Here the task is to tune the pressure until the density of AgPbAs (P4_2/mmc) is 8.543 g/cm³, within 0.080 g/cm³. The runs are done with PBEsol in VASP. You can only run the calculation at the following settings: 0, 1.5, 3 and 6 GPa.

Starting at 3 GPa, we obtain 8.396 g/cm³. The current value is too low. We know that pressure raises the density. That points to 6 GPa as the next setting, and it gives 8.798 g/cm³. The target of 8.543 g/cm³ sits between the results for 3 GPa and 6 GPa, but no setting lies between these two, and neither result is within the tolerance. The closest is 3 GPa, with 8.396 g/cm³. A straight line through both results hits the target at about 4.1 GPa.